Which pressure gives KI (rock salt) an entropy at 298 K of 52.8 J/(K·mol of atoms)? The tolerance is 0.3 J/(K·mol of atoms). Runs with PBEsol in Quantum ESPRESSO 7.5 settle this. Only the settings 0, 1, 2, 3 and 4 GPa are available for runs.

The search starts at 4 GPa. The value there is 46.2 J/(K·mol of atoms). The opening run used the extreme setting at one end. Its value lay below the target. The remaining candidates all lie on one side of it. Of these, 3 GPa comes next. It yields 47.3 J/(K·mol of atoms). The last step fell short. Going on to 1 GPa gives 50.5 J/(K·mol of atoms). A linear estimate from the last two runs puts the target near −0.4 GPa. The run is made at 0 GPa, the closest setting. The result is 53.0 J/(K·mol of atoms). The result matches the target of 52.8 J/(K·mol of atoms) within the tolerance. The search stops after four runs.

All runs described above appear in the following table. They are given in the order of execution.

```
pressure (GPa)  entropy at 298 K (J/(K·mol of atoms))
4                                                46.2
3                                                47.3
1                                                50.5
0                                                53.0
```